Dependence of the volume per atom of Si2SnO6 (C2) on the strain along [100] under uniaxial stress

The question here is which strain along [100] under uniaxial stress gives Si2SnO6 (C2) a volume per atom of 14.77 Å³, within 0.01 Å³. It is answered by a series of MACE-MPA-0 calculations in MACE 0.3.16. Calculations are available only at the settings -1.5, -1, -0.5 and 0 %.

The first run, at 0 %, gives 14.89 Å³. The value so far is too high. Since stretching a crystal usually gives it more volume, the next run used −0.5 %, which gave 14.85 Å³. From the last two runs, a linear estimate puts the target at roughly −1.50 %. At −1.5 %, the nearest setting available, the result is 14.77 Å³. This meets the target of 14.77 Å³ within the tolerance, and the search concludes after three runs.